You wanted to know which of the 13 crystals of space group C2/m that contain silicon has a volume per atom of 20.41 Å³, within 0.50 Å³. Since the volume per atom has to be calculated for one candidate at a time, I ran them one after another with PBE+U in VASP 6.6.1.

The table below lists the mean atomic mass of each candidate, which was already known.

| candidate | mean atomic mass (u) |
|---|---|
| Ba4EuAl2Si7 | 67.99 |
| Mn3SiO5 | 30.32 |
| La2Cr2SiO9 | 39.56 |
| Ni2Si2O7 | 25.96 |
| GdAgSi2 | 80.32 |
| Y2NiSi4O12 | 28.46 |
| Ga2Fe2SiO8 | 31.32 |
| Lu2NiSi4O12 | 37.52 |
| Gd2Er4Zn2Si7 | 87.39 |
| MgFe3Si2O8 | 26.86 |
| Gd2CoSi2 | 85.92 |
| Eu2AlSi6 | 55.49 |
| Eu3CoSi2Ge | 91.94 |

The choice was guided by earlier results for crystals of space group C2/m that contain silicon, where those with a higher mean atomic mass mostly also have a larger volume per atom. For Gd2CoSi2, the first one I calculated, the result was 19.48 Å³. Since the result was below the target, I moved to Eu3CoSi2Ge, with a higher mean atomic mass of 91.94 u, and got 23.67 Å³. On a straight line through the previous two points the target falls at a mean atomic mass of about 87.26 u. Taking the nearest candidate left, Gd2Er4Zn2Si7 (87.39 u), gave 20.06 Å³. That makes this crystal the one being looked for, and the search stops here.